We want the biaxial strain in the (0001) plane that brings the density of LaIr3 (R-3m) to 15.76 g/cm³, with a tolerance of 0.03 g/cm³. To find it, we run calculations with PET-MAD-S 1.6 in UPET at several settings. The available settings are limited to -1.6, -0.8, 0, +0.8 and +1.6 %.

We start at 0 %. The result is 15.91 g/cm³.
So far the result is too high. Here it helps that stretching a crystal usually lowers its density. Following that, we move to +1.6 %, which gives 15.61 g/cm³.
The last two runs define a straight line that meets the target at around +0.80 %. At +0.8 %, the closest setting, we get 15.76 g/cm³.
This meets the target of 15.76 g/cm³ within the tolerance, which took three runs in all.